This section seeks, among 12 crystals that contain silicon, a crystal whose band gap equals 5.83 eV to within 0.20 eV, with each candidate calculated in turn using B3LYP as implemented in VASP. The geometries were not relaxed anew here, but taken from an earlier relaxation with r2SCAN. The search can draw on the mean atomic mass, known for every candidate and set out in the table below.

| candidate | structure | mean atomic mass (u) |
|---|---|---|
| Sc2Si2O7 | C2/m | 23.5 |
| Si2GeO6 | C2 | 25.0 |
| Cu2HgSiTe4 | I-42m | 108.3 |
| Si2GeO6 | C2/c | 25.0 |
| CoSi | P2_13 | 43.5 |
| SiGeO4 | P2_1 | 27.5 |
| SiCO4 | P2_1 | 17.3 |
| TiSi3O8 | Pmmm | 21.7 |
| ScTaSiGeO8 | I-4m2 | 37.9 |
| SiGeO4 | Cc | 27.5 |
| HfSiC2 | Pmc2_1 | 57.6 |
| Zn2SiGeAs4 | Pc | 66.4 |

Previous results for crystals that contain silicon suggest an opposing trend: where the mean atomic mass is higher, the band gap is mostly smaller, and the search draws on this.

For the first candidate, SiGeO4 (Cc), the result is 6.85 eV. With the value too high, the next choice is ScTaSiGeO8, which has a higher mean atomic mass of 37.9 u and gives 5.76 eV. This crystal thus meets the target of 5.83 eV, which concludes the search.